The search concerns 12 films that contain strontium. The aim is to find one with a minimum direct gap of 1.81 eV ± 0.20 eV, calculating the candidates one at a time with PBE in GPAW 26.7.0.

For each candidate, the mean nearest-neighbour distance is already available from previous calculations.

| candidate | crystal structure | film | mean nearest-neighbour distance (Å) |
|---|---|---|---|
| Sr2HfSnO6(100) | I4/m | 11.5 Å | 2.137 |
| Sr2TiSnO6(100) | I4/m | 5.7 Å | 2.025 |
| Sr3Ca6BiAs2P3(110) | – | 9 Å, As at the surface | 2.893 |
| Sr3Ca2O5(001) | – | 13 Å, Ca at the surface | 2.435 |
| Sr2ClF3(11-20) | R3m | 6.3 Å | 2.453 |
| Sr2ZrHfO6(001) | P2_1/c | 5.9 Å | 2.092 |
| SrCaGe(001) | Pnma | 18.4 Å | 3.102 |
| SrTe(001) | – | 13 Å, Sr at the surface | 3.320 |
| BaSrF4(100) | Pmn2_1 | 4.0 Å | 2.437 |
| SrF2(111) | fluorite | 10.1 Å | 2.522 |
| SrSnTe2(001) | – | 13 Å, Sn at the surface | 3.125 |
| BaSrO2(110) | P4/mmm | 10.9 Å | 2.562 |

Earlier results for films that contain strontium show that those with a larger mean nearest-neighbour distance mostly have a smaller minimum direct gap. This guides the choice. The first candidate is SrSnTe2(001). Its minimum direct gap comes out as 0.79 eV. A value below the target calls for a smaller mean nearest-neighbour distance. The choice is Sr3Ca6BiAs2P3(110), whose mean nearest-neighbour distance is 2.893 Å, and its result is 0.39 eV. The rule of thumb fails for Sr3Ca6BiAs2P3(110), whose result moved away from the target. The mean nearest-neighbour distance is therefore only a partial guide, and the search continues. To raise the value, a candidate with a smaller mean nearest-neighbour distance is taken: SrF2(111), at 2.522 Å. The result is 6.38 eV. Since the value is too high, the search moves to a larger mean nearest-neighbour distance. BaSrO2(110), with 2.562 Å, gives 1.94 eV. This is the crystal sought. The search ends after four runs.